Target: a minimum direct gap of 2.921 eV (tolerance 0.005 eV) for MgZnO2 (P4/mmm), adjusted through the thickness of a film with (110) faces. Method: LDA, Quantum ESPRESSO 7.5. Calculations are available only at 6.3, 8.4, 10.5 and 12.6 Å.

The initial calculation at 6.3 Å yields 2.824 eV.

An end setting was used first and its value is too low. Only one side is left to search, and 10.5 Å comes next, with 2.901 eV.

The value approached the target but did not reach it. The next run, at 12.6 Å, yields 2.923 eV.

The deviation from the target of 2.921 eV is within the tolerance, and the search ends after three runs.

Table of all runs, in order of execution:

| thickness (Å) | minimum direct gap (eV) |
|---|---|
| 6.3 | 2.824 |
| 10.5 | 2.901 |
| 12.6 | 2.923 |